Target: band gap of WMoTe4 (single layer) equal to 0.997 eV, tolerance 0.010 eV. Variable: biaxial strain in its plane. Method: PBE. Program: the unnamed code. Runs are available only at the following settings: -1.6, -0.8, 0, +0.8 and +1.6 %.

Run 1, at 0 %: 1.062 eV.

This is above the target. One run does not show in which direction to move, so a second run is made at +1.6 %. It gives 0.939 eV.

Assuming a linear dependence between the last two runs gives +0.85 %. The closest setting available, +0.8 %, yields 0.997 eV.

This value lies within the tolerance around the target of 0.997 eV, so the search stops here.